## Search over strain along [001] under uniaxial stress for a given volume per atom of VWN2 (Pmm2)

The question is at which strain along [001] under uniaxial stress the volume per atom of VWN2 (Pmm2) comes to 9.493 Å³, within 0.006 Å³. The runs use PET-OMat-S in UPET. Only the settings -2.4, -1.6, -0.8 and 0 % can be computed.

The search starts at 0 %. The result is 9.534 Å³. The value so far is too high. Since stretching a crystal usually gives it more volume, the next setting is -0.8 %. It gives 9.493 Å³. This lies within the tolerance. The search is complete after two runs.